### GaP (zinc blende): search over biaxial strain in the (001) plane for a target band gap

Question for this entry: at which biaxial strain in the (001) plane does the band gap of GaP (zinc blende) come to 1.42 eV (within 0.01 eV)? I answer it with PBE runs in GPAW. The structures are not relaxed at this level. I took them from a PBEsol relaxation done beforehand. The settings open to me are 0, +0.5, +1 and +1.5 %, and nothing else.

At 0 % the result is 1.66 eV. My starting point was already at the end of the range, and the result there was too high. That leaves only one direction to go, so the next run was +0.5 %, which gave 1.58 eV. The linear estimate from the last two runs is about +1.50 %. I used +1.5 %, the closest setting, and got 1.42 eV. Good enough: the result is within tolerance, and I made three runs in total.